This part records a search among 9 crystals of the WC type for a density of 4.7 g/cm³, within 0.4 g/cm³. Each candidate was calculated on its own with RPBE in VASP.

Here are the candidates with their mean atomic mass, which I had before the search.

```
candidate  mean atomic mass (u)
PtSe                        137
TiAl                         37
TaN                          97
AgRh                        105
WC                           98
TiC                          30
CoO                          37
AlSn                         73
PbS                         120
```

For crystals of the WC type, the earlier data suggest a pattern: the mean atomic mass and the density mostly rise together. So when I needed a higher density, I looked at candidates with a higher mean atomic mass.

I calculated PbS first. The result was 7.0 g/cm³. The value lies above the target, so I went on to WC, whose mean atomic mass is lower (98 u). It gave 15.2 g/cm³. WC did not follow the rule of thumb: its result moved away from the target. So the mean atomic mass is only part of the picture, and the search continued. To bring the value down, I turned to a crystal with a lower mean atomic mass. That was TiC, at 30 u, which gave 4.5 g/cm³. This crystal is the one I was looking for, so the search ends here.